The question: which of 10 crystals that contain carbon has a minimum direct gap of 0.7 eV, within 0.1 eV? The minimum direct gap is calculated with LDA in SIESTA, for one candidate at a time.

The table shows the mean nearest-neighbour distance for every candidate, taken from earlier calculations.

```
candidate       mean nearest-neighbour distance (Å)
Si3CO8 (C2/m)                                1.6554
TaBiC2 (R3m)                                 2.1084
Sc2SeC (R3m)                                 2.2177
SrCN2 (R-3m)                                 1.5801
CO2 (I-42d)                                  1.3899
BC2N (Pmm2)                                  1.5387
VBiC2 (R3m)                                  2.0049
Si6GeC5 (P31m)                               1.9298
NbBiC2 (R3m)                                 2.1170
Ga2CS (P3m1)                                 2.0540
```

Earlier work on crystals that contain carbon helps here. In those crystals, the minimum direct gap mostly falls as the mean nearest-neighbour distance rises. So we pick candidates accordingly. First up is TaBiC2, with a result of 1.2 eV. A larger mean nearest-neighbour distance should bring the value down. So we try Sc2SeC, at 2.2177 Å. The result is 0.6 eV. This is the crystal we were looking for.